# Reaching a chosen strain normal to the plane in Si9Ge5 (R3m) by adjusting biaxial strain in the (10-10) plane

We want to find the biaxial strain in the (10-10) plane at which Si9Ge5 (R3m) attains a strain normal to the plane of −0.96 %, to within 0.20 %. This is done with a series of calculations using MACE-MPA-0 in MACE. For this question we are restricted to runs at -3, -1.5, +1.5 and +3 %.

The search opens with a run at +3 %, and the result is −1.77 %. The result up to this point is too low. It is known that a crystal that is stretched in a plane usually gets thinner across it, so the setting has to be shifted accordingly, and with −1.5 % the calculation gives 1.02 %. A straight line through the last two runs reaches the target at about +1.7 %. The nearest available setting is +1.5 %, and there the result is −0.92 %. With this result inside the tolerance, the search stops, having taken three runs in total.

The runs described above are gathered in the table that follows, arranged in the order in which they were performed.

| strain (%) | normal strain (%) |
|---|---|
| 3 | −1.77 |
| −1.5 | 1.02 |
| 1.5 | −0.92 |